To establish the biaxial strain in the (0001) plane that gives MoN (NiAs type) a mean nearest-neighbour distance of 2.164 Å, within 0.001 Å, a series of PBEsol calculations is run in the unnamed plane-wave code. Calculations are available only at 0, +0.75, +1.5 and +2.25 %.

Starting at +2.25 %, the calculation gives 2.175 Å.

Because stretching a crystal usually moves its atoms apart, a value that is too high points to +1.5 % as the next setting. This run gives 2.169 Å.

A linear estimate from the last two runs places the target at about +0.87 %. The run is made at +0.75 %, the nearest available setting, and gives 2.164 Å.

This satisfies the tolerance. The search therefore ends, having required three runs in total.